Which biaxial strain in the (0001) plane gives Bi2S3 (R-3m) a minimum direct gap of 1.906 eV within 0.008 eV? Runs with PBEsol0 in PySCF answer this. Structures were relaxed beforehand with r2SCAN+D3(BJ). Only the settings -1.5, -0.75, 0, +0.75 and +1.5 % are available for runs.

The first run, at −0.75 %, gives 1.941 eV. The result is too high, but a single run does not give the direction. At 0 %: 1.901 eV. The search is complete after two runs, as this result lies within tolerance. Exactly 1.906 eV lies at about −0.094 %, interpolated between runs.